The aim was a lattice parameter c of 11.510 Å for SnO (Cmc2_1), with a tolerance of 0.010 Å, reached by varying the pressure. All runs were done in UPET at the PET-OMat-S+D3(BJ) level. Runs were available for 0, 0.5, 1 and 2 GPa, and only for these.

A first run was made at 0 GPa. It gave 11.661 Å.

1 GPa was run next and gave 11.504 Å. It lay on the side indicated by physics, since pressure usually shortens the lattice parameters and the value so far had been too high. The result lay within the tolerance of the target, so no further runs were made.